A Fermi velocity of 2.592 ×10⁵ m/s, to within 0.200 ×10⁵ m/s, is sought among 8 crystals of space group Pmm2 that contain aluminium. Each candidate in turn is calculated with PBEsol in Quantum ESPRESSO. For every candidate, the mean atomic mass is known in advance:

| candidate | mean atomic mass (u) |
|---|---|
| AlBPN | 21 |
| TaAlCoCu | 83 |
| AlInAsN | 58 |
| AlNiCuRh | 63 |
| TiAlCoCu | 49 |
| HfAlCoCu | 82 |
| AlBAsN | 32 |
| ZrHf2Al | 119 |

Previous work on crystals of space group Pmm2 that contain aluminium shows that a higher mean atomic mass usually goes with a lower Fermi velocity. Within crystals of space group Pmm2 that contain aluminium, this serves as a guide when choosing which candidate to calculate.

1. Beginning with TaAlCoCu, the result is 3.384 ×10⁵ m/s.
2. The value is too high. A crystal with a higher mean atomic mass is taken next, ZrHf2Al (119 u), and gives 2.644 ×10⁵ m/s.

This crystal matches the target within the tolerance and is the one sought.